**The band gap of Rb2BrCl (P4/mmm) as a function of the biaxial strain in the (001) plane**

For Rb2BrCl (P4/mmm), the aim is a band gap of 4.12 eV, within 0.01 eV, and the quantity to be varied is the biaxial strain in the (001) plane. The calculations were carried out at the PBE level in FLEUR MaX-R8.1. Calculations are, however, available only at -1.5, 0, +1.5 and +3 %, so the answer must be drawn from these settings alone.

A first calculation at 0 % produces 4.08 eV. As the value is below the target and the direction is not yet known, a second point is taken at +1.5 %, giving 4.04 eV.

Drawing a straight line through the two most recent results, one expects the target at roughly −1.5 %. At −1.5 %, the nearest available setting, the value is 4.12 eV. With the target met to within the tolerance, nothing further is required.